We look for the strain along [001] under uniaxial stress that brings the volume per atom of Na4LiBr5 (I4/mmm) to 25.44 Å³, to within 0.02 Å³, calculating with r2SCAN in the unnamed plane-wave code. Calculations were possible only at -1, -0.5, 0, +0.5 and +1 %.

At +0.5 %, the first calculation gives 25.36 Å³. The value so far is too low. Since stretching a crystal usually gives it more volume, the next setting should lie on the side that corrects this, so we try +1 %, which gives 25.44 Å³. Since the result now agrees with the target within the tolerance, no further runs are needed.